## The density of GaInO3 (C2/m) as we varied the pressure

We wanted to find the pressure at which GaInO3 (C2/m) had a density of 6.945 g/cm³, give or take 0.020 g/cm³. For that we ran PET-OMAD-S in UPET 0.3.1. Only the settings 0, 2, 4, 6 and 8 GPa are admissible for the calculations.

Our first try was at 0 GPa, which came out at 6.666 g/cm³. Since pressure raises the density, and our value was too low, we went to 2 GPa next. It came out at 6.757 g/cm³.

A straight line through the last two runs reached the target at about 6.1 GPa. The nearest setting available was 6 GPa, and it gave 6.932 g/cm³. That met the target. At 6 GPa we had 6.932 g/cm³, close enough to 6.945 g/cm³, after three runs.